The aim is to find, among 13 crystals of space group Cm, a crystal whose maximum zone-centre phonon frequency without LO shift is within 40 cm⁻¹ of 677 cm⁻¹. Each candidate is calculated in turn with PBE in Quantum ESPRESSO.

The known mean atomic mass of the candidates is as follows:

```json
[
  {"candidate": "AlBN2", "mean atomic mass (u)": 16.5},
  {"candidate": "Mg2Cd2TeSe3", "mean atomic mass (u)": 79.7},
  {"candidate": "MgZn2CdO4", "mean atomic mass (u)": 41.4},
  {"candidate": "YAlGaN3", "mean atomic mass (u)": 37.9},
  {"candidate": "Al4AsP3", "mean atomic mass (u)": 34.5},
  {"candidate": "CsLiH4SO5", "mean atomic mass (u)": 21.3},
  {"candidate": "B4PN3", "mean atomic mass (u)": 14.5},
  {"candidate": "TaNbP2", "mean atomic mass (u)": 84.0},
  {"candidate": "AlGaIn2N4", "mean atomic mass (u)": 47.8},
  {"candidate": "AlB2N3", "mean atomic mass (u)": 15.1},
  {"candidate": "Nb2AsP", "mean atomic mass (u)": 72.9},
  {"candidate": "YAlIn2N4", "mean atomic mass (u)": 50.2},
  {"candidate": "Nb2AsP3", "mean atomic mass (u)": 58.9}
]
```

Since earlier results for crystals of space group Cm show that a higher mean atomic mass mostly goes with a lower maximum zone-centre phonon frequency without LO shift, the choice follows this trend.

For the first candidate, TaNbP2, the maximum zone-centre phonon frequency without LO shift is 415 cm⁻¹. Since the result is too low, we turn to a lower mean atomic mass and take Nb2AsP (72.9 u). It gives 378 cm⁻¹. The result for Nb2AsP moved away from the target, against the rule of thumb, so the mean atomic mass is not all that counts. The search continues. Since the result is too low, we turn to a lower mean atomic mass and take Nb2AsP3 (58.9 u). It gives 381 cm⁻¹. A lower mean atomic mass should raise the result, so YAlIn2N4 (50.2 u) is calculated next, giving 620 cm⁻¹. From the last two results, a straight line suggests a mean atomic mass of about 48.1 u. AlGaIn2N4, with 47.8 u, is nearest among the rest and gives 668 cm⁻¹. The search therefore ends here, with this crystal as the one sought.